Among 10 crystals with the Heusler structure, a crystal is sought with an elastic constant C11 of 41.13 GPa, within a tolerance of 5.00 GPa. The elastic constant C11 of each candidate is calculated in turn with r2SCAN, using GPAW. Earlier calculations provide the mean nearest-neighbour distance for every candidate, as given in the following table.

| candidate | mean nearest-neighbour distance (Å) |
|---|---|
| LiNi2Ge | 2.437 |
| LiTaRu2 | 2.636 |
| MnNi2Sb | 2.612 |
| Li2AgSn | 2.813 |
| CsNa2Sb | 3.495 |
| LiPd2Ge | 2.614 |
| Ca2LiGa | 3.244 |
| Ca2LiIn | 3.341 |
| Ca2LiTl | 3.329 |
| LiAl2Rh | 2.603 |

Earlier results for crystals with the Heusler structure show that those with a larger mean nearest-neighbour distance mostly have a lower elastic constant C11, and this guides the choice of candidates. For Ca2LiTl, the first candidate, the calculation yields 47.16 GPa. Since the value exceeds the target, the next candidate should have a larger mean nearest-neighbour distance. The choice falls on Ca2LiIn (3.341 Å), which gives 46.41 GPa. Being too high, this value points to a crystal with a larger mean nearest-neighbour distance. CsNa2Sb, with 3.495 Å, is calculated next and gives 40.71 GPa. This identifies the crystal sought, and the search concludes after three runs.